# Search for the biaxial strain in the (001) plane that gives Ti2SiGe (Pmmm) the wanted strain normal to the plane

Using VASP 6.6.1 with PBEsol, a series of runs for Ti2SiGe (Pmmm) was made to locate the biaxial strain in the (001) plane that gives a strain normal to the plane of 1.978 % to within 0.200 %. Runs are restricted to -1.5, -0.75, +0.75 and +1.5 %.

Starting at +1.5 %, the calculation yields −1.947 %. Because a crystal that is stretched in a plane usually gets thinner across it, a result that is too low points to −0.75 % as the next setting. That run gives 0.896 %. The linear estimate based on the last two runs is about −1.61 %. Running at the nearest available setting, −1.5 %, yields 1.873 %. The result meets the target of 1.978 % within the tolerance, which ends the search.

Listed in the following table, in the order in which they were carried out, are all runs described above.

| strain (%) | normal strain (%) |
|---|---|
| 1.5 | −1.947 |
| −0.75 | 0.896 |
| −1.5 | 1.873 |